Calculations with PBE in VASP were used to establish the biaxial strain in the (001) plane at which ZrHf3O8 (Amm2) attained a volume per atom of 11.45 Å³, with a tolerance of 0.02 Å³. The grid of settings comprised -0.75, 0, +0.75 and +1.5 % only.

At 0 %, the initial calculation yielded 11.30 Å³.

The result was too low. It is known that stretching a crystal usually gives it more volume. The search therefore moved to +1.5 %, and this run gave 11.58 Å³.

From the last two points, a linear estimate put the target at roughly +0.80 %. The closest setting, +0.75 %, was used next and gave 11.44 Å³.

This was within the tolerance, and the search ended.

For reference, the runs were collected in the table below, arranged in the sequence in which they were made.

| strain (%) | volume per atom (Å³) |
|---|---|
| 0 | 11.30 |
| 1.5 | 11.58 |
| 0.75 | 11.44 |